This section seeks, among 9 films with (010) faces that contain antimony, a crystal whose electron affinity equals 4.147 eV to within 0.030 eV, with each candidate calculated in turn using LDA as implemented in CP2K 2026.2. Before these calculations were carried out, the crystal structures had been relaxed with a different method, r2SCAN. The band gap of each candidate, known from earlier calculations, is listed in the following table.

```
candidate          crystal structure    film  band gap (eV)
Al2GaInSb4(010)                   Cm  11.0 Å          0.604
Al4SbAs3(010)                     Cm  10.3 Å          0.744
Al2GaInSbAs3(010)                 Cm   4.2 Å          1.663
In3SbAsP(010)                     Cm   8.7 Å          0.886
NaCdSb(010)                     Pnma   7.1 Å          0.392
GaIn2Sb3(010)                   Imm2  13.5 Å          0.246
Al5SbAs3P(010)                    Cm   6.1 Å          0.208
AlInBSb3(010)                     Cm   6.2 Å          0.166
Al2Ga3InSb6(010)                  Cm  13.1 Å          0.607
```

The choice of candidates is guided by earlier results for films with (010) faces that contain antimony, in which the electron affinity is mostly smaller where the band gap is larger.

1. The first crystal calculated is Al2GaInSb4(010), which gives 4.264 eV.
2. Since this is too high, a crystal with a larger band gap is taken next: Al4SbAs3(010), with a band gap of 0.744 eV, which gives 4.517 eV.
3. Contrary to what the rule of thumb suggests, the value for Al4SbAs3(010) lies further from the target, and the band gap clearly does not account for everything. The search proceeds nonetheless. Because the value exceeds the target, In3SbAsP(010) is tried next, since its band gap of 0.886 eV is larger. It returns 4.132 eV.

This is accordingly the crystal that the search set out to find.